In this protocol the effective electron mass of 10 crystals that contain chlorine is calculated one crystal after the other with r2SCAN in VASP 6.6.1 until one of them reaches 1.0 mₑ within 0.1 mₑ. The geometries entering the calculations had been obtained earlier by relaxation with PBEsol.

The table below gives, for each candidate, the band gap obtained in earlier calculations.

| candidate | structure | band gap (eV) |
|---|---|---|
| LiClO3 | Pnma | 5.355 |
| Cs2Sn2I3Cl3 | P-4m2 | 0.434 |
| CsPbBrCl2 | P4/mmm | 2.014 |
| IClO | R-3 | 1.346 |
| Cs2SnPbBr3Cl3 | Pmmm | 1.157 |
| Rb3Sb2Cl9 | P321 | 2.525 |
| CsSnIBrCl | Pmmm | 1.606 |
| CsSnI2Cl | Pmmm | 1.833 |
| Cs2Sn2Br3Cl3 | P4mm | 0.935 |
| CuAgCl2 | R-3m | 0.574 |

For crystals that contain chlorine, earlier results indicate that a larger band gap mostly comes with a larger effective electron mass, so the next candidate is picked accordingly.

We begin with CuAgCl2, and the calculation gives 0.3 mₑ. This is too low, so the next candidate should have a larger band gap. We choose CsSnI2Cl, whose band gap is 1.833 eV, and obtain 0.8 mₑ. The straight line through the last two results hits the target near 2.337 eV in band gap. Of the crystals left, Rb3Sb2Cl9 is nearest, with 2.525 eV. It comes out at 0.9 mₑ. Since the value falls inside the tolerance, the search ends here with this crystal as the one sought.